**Step by step: screening crystals of space group Cm for their effective hole mass**

Which of 14 crystals of space group Cm has an effective hole mass of 0.52 mₑ, within 0.01 mₑ? We calculate the effective hole mass with r2SCAN+D4 in VASP, one candidate at a time. The structures used here were relaxed beforehand with r2SCAN+D3(BJ), another method. Before we start, it helps to look at the band gap of each candidate, which is known from earlier calculations.

```
candidate     band gap (eV)
Ga3InTe2SeS           0.672
In4TeSeS2             1.003
BiSb3Te5Se            0.322
Al6Se5S               1.551
Bi3SbTe6              0.581
GaInSeS               1.551
In6Se5S               0.886
Ga4Te2SeS             0.887
Ga3In3Te2Se4          0.904
Ga4Se3S               1.556
Bi5SbS9               0.923
Bi5SbTe8S             0.766
Bi5SbTe9              0.664
Bi3SbTe4S2            0.555
```

Earlier results tell us something helpful about crystals of space group Cm: those with a larger band gap mostly have a larger effective hole mass. We let this guide the search. We start with Ga3In3Te2Se4. The calculation gives 0.27 mₑ. Since the value falls short, we look for a larger band gap. Al6Se5S has 1.551 eV, and its result is 0.52 mₑ. This lies within the tolerance, so the search ends with this crystal.